Which of 12 crystals that contain arsenic has a band gap of 1.18 eV, within 0.05 eV? The band gap is calculated with LDA in SIESTA, one candidate at a time. Previous calculations provide the formation energy of each candidate. They are listed in the table below.

| candidate | formation energy (eV/atom) |
|---|---|
| AlIn5As2P4 (Cm) | -0.2624 |
| AlGa2InAsP3 (Cm) | -0.3600 |
| ScB5As6 (Amm2) | 0.4570 |
| In4SbAsP2 (Pmm2) | -0.1479 |
| AlGa5As2P4 (Cm) | -0.4052 |
| Al2GaIn4As7 (R3m) | -0.2954 |
| In3As2N (P3m1) | -0.0562 |
| Ga5As4P (R3m) | -0.3436 |
| In4BSb3As2 (R3m) | 0.0931 |
| AlGa5Sb4As2 (C222) | -0.1769 |
| GaInAs2 (P3m1) | -0.2422 |
| AlIn4As3P2 (R3m) | -0.2586 |

Within crystals that contain arsenic, the band gap has mostly been smaller where the formation energy is higher, according to earlier results. This rule, limited to crystals that contain arsenic, steers the choice of candidates.

The first candidate is In3As2N, with a band gap of 0.00 eV.

The value is too low. A lower formation energy should help, so AlGa5As2P4 (-0.4052 eV/atom) is next. Its result is 1.35 eV.

The last two points, on a straight line, reach the target at a formation energy near -0.3613 eV/atom. The nearest candidate still untried is AlGa2InAsP3 (-0.3600 eV/atom), which gives 0.90 eV.

No crystal was found. Taken together, the computed values and the search rule indicate that the wanted formation energy lies between -0.4052 eV/atom and -0.3600 eV/atom. None of the candidates not yet computed falls there. Of the crystals computed, AlGa5As2P4 came closest, with 1.35 eV.